# The mean nearest-neighbour distance of C (diamond) as a function of strain along [110] under uniaxial stress

The task is to find the strain along [110] under uniaxial stress at which C (diamond) has a mean nearest-neighbour distance of 1.534 Å, to within 0.001 Å. The calculations use SCC-DFTB in DFTB+ 25.1. Only the settings -2.4, -1.6, -0.8 and 0 % are available for runs.

A first run at 0 % returns 1.541 Å. The value so far is too high. Since stretching a crystal usually moves its atoms apart, the next run uses -1.6 %. It gives 1.528 Å. From the last two runs, a linear estimate gives roughly -0.86 %. The nearest setting is -0.8 %, with a result of 1.534 Å. The deviation from the target of 1.534 Å is within the tolerance, so no further runs are needed.

All runs from this section are collected in the following table in the order they were carried out.

```
strain (%)  mean nearest-neighbour distance (Å)
0                                         1.541
-1.6                                      1.528
-0.8                                      1.534
```